Thickness of a film with (100) faces and the work function of Mg4ZnPd (C2/m)

Calculations with PBE in Quantum ESPRESSO were used to find at which thickness of a film with (100) faces the work function of Mg4ZnPd (C2/m) came to 3.208 eV, within 0.020 eV. The settings open to the runs were limited to 5.1, 10.1, 15.2 and 20.2 Å.

The first run, at 10.1 Å, gave 3.370 eV. Since the result was too high and a single run did not show the direction, 15.2 Å was tried next. The value there was 3.242 eV. The direction was right, but the target was not yet reached, so 20.2 Å came next and gave 3.200 eV. Since this lay within the tolerance, the search was complete.